# Finding the pressure that gives HfPbSO2 (P4/mmm) a target density

Here the goal is a density of 8.82 g/cm³ for HfPbSO2 (P4/mmm), to within 0.04 g/cm³, by adjusting the pressure. I did the calculations with PBE in the unnamed code. I can only run the calculations at 0, 3, 6 and 12 GPa, so the answer has to come from one of those settings.

At 0 GPa the first calculation gives 8.39 g/cm³. The result so far is too low, and pressure raises the density. That points to 6 GPa, and the run there gave 8.81 g/cm³. That falls inside the tolerance, and the search took two runs in total.